Which of 10 crystals that contain strontium has an elastic constant C13 of 45 GPa, give or take 3 GPa? To answer this, we calculate the elastic constant C13 of one candidate after another, using SevenNet-0 in SevenNet 0.13.0. Before starting, we gather the mean nearest-neighbour distance of each candidate from earlier calculations in the following table.

| candidate | structure | mean nearest-neighbour distance (Å) |
|---|---|---|
| SrZrNi2Sb2 | R3m | 2.67 |
| Sr2TiPbO6 | P4mm | 2.09 |
| Sr2ScTaO6 | P4/mmm | 2.15 |
| Sr2HfTiO6 | P4/m | 2.13 |
| KSrNb2O6 | P4/mmm | 2.20 |
| Sr3YSi8 | R32 | 2.63 |
| BaSrGe2O6 | P4/mmm | 2.11 |
| SrAgSCl | P4/nmm | 2.81 |
| SrCaBi | I4/mmm | 3.28 |
| SrCeO3 | P3m1 | 2.31 |

Since earlier results for crystals that contain strontium show that those with a larger mean nearest-neighbour distance mostly have a lower elastic constant C13, we let the mean nearest-neighbour distance guide our choice.

1. The calculation for Sr2HfTiO6, our first candidate, yields 106 GPa.
2. Because the value is above the target, we look for a larger mean nearest-neighbour distance and take SrAgSCl (2.81 Å). Its result is 33 GPa.
3. A straight line through the last two results puts the target at a mean nearest-neighbour distance of about 2.70 Å. Nearest remaining: SrZrNi2Sb2 (2.67 Å), which gives 45 GPa.

This matches the target of 45 GPa, so the search stops after three runs.